Target: a volume per atom of 31.436 Å³ for Sn (I4_1/amd), within 0.200 Å³. Parameter: share of Sn replaced by Pb. Method: PET-MAD-S 1.6 in UPET. Permitted settings for the runs: 0, 25, 50, 75 and 100 %.

The search starts at 0 %, with a result of 27.584 Å³. Starting from an end setting gave a result that is too low. The search therefore proceeds in the one direction left open, to 25 %, where the result is 29.093 Å³. A straight line through the last two runs reaches the target at about 64 %. The nearest available setting is 75 %, which gives 31.408 Å³. This is within the tolerance, and the search ends.